# Searching crystals of space group C222 for a target bulk modulus

Looking among 11 crystals of space group C222 for a bulk modulus of 77 GPa within 5 GPa. Bulk modulus is calculated for one candidate at a time, with PBEsol in VASP 6.6.1.

Each candidate already has a calculated formation energy, listed below.

| candidate | formation energy (eV/atom) |
|---|---|
| Al6BiSbAs4 | -0.254 |
| Sr2TiTaNi2As4 | -0.774 |
| AlGaIn4As2P4 | -0.265 |
| Ti2TaGe6 | -0.460 |
| Ti2VGe6 | -0.432 |
| NbV2Si6 | -0.593 |
| NbW2Si6 | -0.484 |
| Ti2NbGe6 | -0.497 |
| Al4GaInP6 | -0.477 |
| Sc2TaNbO8 | -3.218 |
| AlGa2In3P6 | -0.312 |

Among crystals of space group C222, a higher formation energy has mostly gone with a lower bulk modulus in earlier results. The choice follows this. First candidate: Ti2TaGe6, bulk modulus 142 GPa. The result is too high, so Al6BiSbAs4 follows, its formation energy higher at -0.254 eV/atom. Result 63 GPa. Linear estimate from the last two results: formation energy about -0.291 eV/atom. Closest remaining is AlGa2In3P6, at -0.312 eV/atom, giving 75 GPa. It is within tolerance, so this is the crystal sought.